At which biaxial strain in the (10-10) plane does the minimum direct gap of CdTe (wurtzite) reach 1.388 eV, within 0.020 eV? We answer this with a series of HSE06@PBE calculations in GPAW. All structures had previously been relaxed with PBEsol, a different method from the one used for the properties. Because the runs could be performed only at 0, +1, +2 and +3 %, the search for the wanted value is restricted to these settings.

A first calculation at 0 % gives 1.499 eV. With the first run at a limit of the range and its value too high, the search could move in one direction only. It turned next to +2 %, and the result was 1.294 eV. Drawing a straight line through the last two results places the target near +1.1 %. The run at +1 %, the nearest possible setting, gives 1.397 eV. This meets the target of 1.388 eV within the tolerance, and the search stops.